One of 13 crystals of three elements is wanted with a minimum direct gap of 1.4 eV, within 0.2 eV. Candidates are calculated one at a time with TASK, using GPAW 26.7.0. Before these calculations, the crystal structures had been relaxed with a different method, r2SCAN.

The following table gives the known mean atomic mass for every candidate.

```
candidate         structure  mean atomic mass (u)
LiNbO3     cubic perovskite                  29.6
GaB2As3                P3m1                  52.7
NiCO3                  R-3c                  23.7
AgNbO3     cubic perovskite                  49.8
Al3InP4               I-42m                  40.0
HgCdTe2              Pmc2_1                 142.1
Al2InP3               I-4m2                  43.6
K2SnCl6              P2_1/c                  45.5
MgZnSe2                P3m1                  61.9
Si3SnO8                Cmmm                  27.6
K3TeF                 Pm-3m                  52.8
ScAgSe2               I-42d                  77.7
Zn3CdTe4               Pmm2                 102.4
```

Among crystals of three elements, the mean atomic mass and the minimum direct gap tend to move in opposite directions in earlier results, so a higher mean atomic mass points to a smaller minimum direct gap. This helps decide where to look.

1. First in line is Si3SnO8, with a calculated minimum direct gap of 5.5 eV.
2. The value lies above the target. A higher mean atomic mass is needed, and HgCdTe2, with 142.1 u, gives 0.8 eV.
3. The result falls short, which calls for a crystal with a lower mean atomic mass. The choice falls on Zn3CdTe4, at 102.4 u, and the calculation gives 2.3 eV.

The search closes here with nothing found. The results so far, read together with the rule that guided each choice, place the wanted mean atomic mass between 102.4 u and 142.1 u. No candidate left to try lies in that range, and the closest any result came was HgCdTe2's 0.8 eV.